We look for a crystal with a formation energy of -0.2618 eV/atom, within 0.0300 eV/atom, among 9 crystals of space group R3m. Each candidate is calculated separately with LDA, using SIESTA 5.4.2.

Previous calculations supply the volume per atom of all candidates, as shown in the table below.

| candidate | volume per atom (Å³) |
|---|---|
| ZnCoTe2 | 23.718 |
| Sc2Cd3O6 | 13.728 |
| Zn5TeSe2S2 | 21.942 |
| Zr2Si3GeC4 | 13.461 |
| Al2GaIn4P7 | 22.920 |
| In3SbTe6 | 29.809 |
| MnZnTe2 | 27.890 |
| GeSb2Se4 | 25.229 |
| Co2Ni2RuSi10 | 12.901 |

Earlier results for crystals of space group R3m show that those with a larger volume per atom mostly have a higher formation energy. This trend guides the choice of the next candidate.

1. The first calculation, for Zn5TeSe2S2, yields a formation energy of -0.5881 eV/atom.
2. The value is below the target. The next candidate therefore has a larger volume per atom: GeSb2Se4, at 25.229 Å³, gives -0.2659 eV/atom.

The result falls within the tolerance, so this crystal is the one sought, found after two runs.